We look for the crystal among 15 crystals that contain iron whose mean nearest-neighbour distance is 1.93 Å, within 0.02 Å, and calculate the mean nearest-neighbour distance of one candidate at a time with r2SCAN+rVV10 in VASP 6.6.1. For every candidate, the mean atomic mass is available beforehand and appears in the table below.

| candidate | structure | mean atomic mass (u) |
|---|---|---|
| VFeO3 | R3c | 31.0 |
| FeCl3 | R-3 | 40.5 |
| FeNi3 | Cu3Au type | 58.0 |
| NbFeP | half-Heusler | 59.9 |
| FeCoSe2 | P-4m2 | 68.2 |
| MnFePt2 | I-4m2 | 125.2 |
| FeCoPBr | Pmm2 | 56.4 |
| Nb3V3Fe2 | R3m | 67.9 |
| FeO | rock salt | 35.9 |
| FeCo | CsCl type | 57.4 |
| FeSe | rock salt | 67.4 |
| MnFe2Co | P3m1 | 56.4 |
| FeI2 | CdI2 type | 103.2 |
| Ba2NbFeO6 | P4/mmm | 51.9 |
| V2FeMo | Heusler | 63.4 |

Among crystals that contain iron, a higher mean atomic mass mostly goes with a larger mean nearest-neighbour distance, as earlier results show. The search uses this to pick candidates. For the first candidate, FeCl3, the calculation gives 2.38 Å. The value lies above the target, and VFeO3, with a lower mean atomic mass of 31.0 u, comes next. The calculation yields 1.94 Å. This crystal is the one the search looks for, so the search ends.